We search 14 crystals that contain chromium for a crystal whose maximum atomic spin moment is 1.0 μB to within 0.1 μB. Each candidate is calculated separately with PBEsol, using the unnamed code.

For each candidate, the volume per atom is available from earlier calculations:

| candidate | volume per atom (Å³) |
|---|---|
| Ti2CrN3 (Immm) | 9.00 |
| CrCo2Pd3O6 (C2/m) | 10.34 |
| Na3CrI6 (P-31c) | 35.43 |
| TiCr2S4 (C2/m) | 15.97 |
| ThCrSe3 (Cmcm) | 21.60 |
| VCrO4 (Pmn2_1) | 10.36 |
| Cs3Ti2CrF12 (Amm2) | 17.67 |
| Ti3CrAlN5 (Cm) | 8.90 |
| CrB2 (P6/mmm) | 7.39 |
| Sr2CrHgS4 (P4/mmm) | 26.73 |
| CsCrS2 (R-3m) | 21.97 |
| CrW2MoN4 (Cm) | 9.57 |
| CrMoAs4 (P2/m) | 17.50 |
| ThCr2Ge2 (I4/mmm) | 17.77 |

For crystals that contain chromium, earlier results suggest that the maximum atomic spin moment is mostly larger where the volume per atom is larger. We use this as a guide.

1. ThCrSe3 is the first candidate. Its result is 3.0 μB.
2. The result lies above the target, so we pick CrB2, whose volume per atom of 7.39 Å³ is smaller. Its result is 0.6 μB.
3. From a straight line through the two most recent results, the target corresponds to a volume per atom of about 9.76 Å³. The closest remaining crystal is CrW2MoN4 (9.57 Å³), with a result of 1.1 μB.

That is within the tolerance, so the search ends with this crystal.